# Selecting a crystal by formation energy from among crystals that contain gallium

The aim is to find, among 11 crystals that contain gallium, one with a formation energy of -0.23 eV/atom within 0.03 eV/atom. Candidates are calculated one by one using PBE in CP2K 2026.2.

Values of volume per atom from earlier calculations are available for all candidates:

```
candidate    structure  volume per atom (Å³)
Ga3InSb2As2         Cm                  28.5
AlGaIn2N4           Cm                  13.5
GaTlBiI         P6_3mc                  40.0
AlGaInAs3         Imm2                  25.7
LaGa2           P6/mmm                  24.3
LuAlGaInO6          Cm                  12.0
LiGaS2            R-3m                  16.9
GaIn3As2P2         R3m                  26.8
Y2AlGa2N5        I-4m2                  14.1
GaCuSe2         P4/mmm                  19.0
Ga2In2AsP3          Cm                  24.4
```

Among crystals that contain gallium, a larger volume per atom has mostly gone with a higher formation energy in earlier results. The search uses this to decide which candidate to try. First, LaGa2 is calculated, giving -0.71 eV/atom. The result lies below the target. We therefore move to a larger volume per atom and try Ga3InSb2As2 (28.5 Å³), which gives -0.22 eV/atom. The value is close enough to -0.23 eV/atom, so this is the crystal required.